Finding the biaxial strain in the (001) plane that gives HfTi2TaSi4 (Pmmm) a target volume per atom

Here I determine, with PET-MAD-S 1.6 calculations in UPET 0.3.1, the biaxial strain in the (001) plane at which HfTi2TaSi4 (Pmmm) has a volume per atom of 15.858 Å³ within 0.030 Å³. I can give results for -1, 0, +1 and +2 % only, since these are the settings at which runs are possible.

The first run, at 0 %, gives 15.504 Å³. The value so far is too low. Since stretching a crystal usually gives it more volume, I moved to +2 %, which gave 15.875 Å³. The run at +2 % gives 15.875 Å³ and meets the target of 15.858 Å³, after two runs in all. Interpolating between the runs, I estimate that exactly 15.858 Å³ lies at about +1.91 %.